# Matching a target effective hole mass within a set of crystals that contain sodium

Which of 10 crystals that contain sodium has an effective hole mass of 1.05 mₑ, within 0.02 mₑ? We calculate the effective hole mass with rSCAN in GPAW 26.7.0, one candidate after another.

The following table shows the band gap of each candidate, taken from earlier calculations.

<table>
<tr><th>candidate</th><th>structure</th><th>band gap (eV)</th></tr>
<tr><td>NaAgIBr</td><td>R3m</td><td>2.5</td></tr>
<tr><td>Na2GeS3</td><td>Cmc2_1</td><td>2.8</td></tr>
<tr><td>NaAgBrCl</td><td>R3m</td><td>2.8</td></tr>
<tr><td>Na4Br3Cl</td><td>Pm-3m</td><td>5.1</td></tr>
<tr><td>NaCl</td><td>rock salt</td><td>5.9</td></tr>
<tr><td>NaLiS</td><td>half-Heusler</td><td>3.7</td></tr>
<tr><td>Na3SbS4</td><td>I-43m</td><td>2.4</td></tr>
<tr><td>Na2PdC2</td><td>P-3m1</td><td>1.0</td></tr>
<tr><td>NaBr</td><td>rock salt</td><td>4.9</td></tr>
<tr><td>Na3Sb</td><td>P6_3/mmc</td><td>0.8</td></tr>
</table>

Earlier results for crystals that contain sodium show that those with a larger band gap mostly have a larger effective hole mass. This guides the choice of candidates.

The first candidate is Na4Br3Cl, and its effective hole mass comes out as 1.10 mₑ.

This is too high, so we turn to a crystal with a smaller band gap: NaBr, with 4.9 eV, which gives 1.04 mₑ.

This crystal meets the target of 1.05 mₑ, and the search stops.